This report follows a search among 8 crystals that contain selenium. The target is a minimum direct gap of 0.838 eV within 0.050 eV, and we calculate each candidate with PBE in VASP. These calculations start from structures that we relax beforehand with PBEsol. The table below lists the mean atomic mass of each candidate, which is already known.

| candidate | structure | mean atomic mass (u) |
|---|---|---|
| SnSe2 | Fd-3m | 92.22 |
| Zn3Cd3SeS5 | Cm | 64.39 |
| ZnPbSe2 | P3m1 | 107.63 |
| Pb4TeSe2S | C2/m | 143.30 |
| In2CdSe4 | Aem2 | 93.99 |
| Na2Ge2Se5 | Cmcm | 65.12 |
| Zn6Te5Se | C2 | 92.44 |
| CsBSe3 | P2_1/c | 76.13 |

Earlier results for crystals that contain selenium show that those with a higher mean atomic mass mostly have a smaller minimum direct gap, and this guides the choice.

1. The search begins with CsBSe3. Its minimum direct gap is 1.789 eV.
2. The last value lies above the target, so the next candidate needs a higher mean atomic mass. We choose Pb4TeSe2S (143.30 u), which gives 0.392 eV.
3. The result is too low, so we move to a crystal with a lower mean atomic mass: ZnPbSe2, with 107.63 u. It gives 1.398 eV.

After three runs, the search stops here. The results point to a mean atomic mass between 107.63 u and 143.30 u for the wanted crystal, yet no untried candidate lies in that interval. The nearest value comes from Pb4TeSe2S, with 0.392 eV.